This section records a search among 9 crystals of space group Cm that contain sulfur for one with a band gap of 0.60 eV, with a tolerance of 0.03 eV. Candidates are calculated one after another with LDA using Quantum ESPRESSO 7.5. The geometries were taken from an earlier relaxation with r2SCAN.

Each candidate is listed below together with its mean atomic mass, which is already known.

| candidate | mean atomic mass (u) |
|---|---|
| Pb7Te3Se3S | 150.16 |
| NaLi2TaSe3S | 60.85 |
| Tl3AsSe2S | 125.44 |
| ZnCd4SeS4 | 72.22 |
| Si2Sn2SO7 | 36.47 |
| Tl3AsSeS2 | 118.74 |
| Zn4CdSeS4 | 58.11 |
| GaCd2AgSeS3 | 72.20 |
| Zn3Hg5Se4S4 | 102.70 |

Among crystals of space group Cm that contain sulfur, a higher mean atomic mass has mostly gone with a smaller band gap in earlier results, and the choice of candidates is guided by this. Beginning with NaLi2TaSe3S, the result is 2.61 eV. The result is above the target, which points to a crystal with a higher mean atomic mass. Pb7Te3Se3S, whose mean atomic mass is 150.16 u, gives 0.46 eV. Too low, so the search moves to a lower mean atomic mass. Tl3AsSe2S, at 125.44 u, yields 0.62 eV. Being within the tolerance, this crystal satisfies the search, and no further candidates are examined.